Which pressure yields the wanted density in K2Hg2BiSb (P-6m2)

Which pressure gives K2Hg2BiSb (P-6m2) a density of 7.2 g/cm³? A deviation of up to 0.1 g/cm³ is accepted. The density is calculated with PBEsol in GPAW. The choice of setting is limited to 0, 1, 2 and 3 GPa.

At 0 GPa, the result is 6.4 g/cm³.

The result is too low, and pressure raises the density. So 2 GPa is the next setting. It yields 7.2 g/cm³.

That is within the tolerance, so no further run is needed. Total: two runs.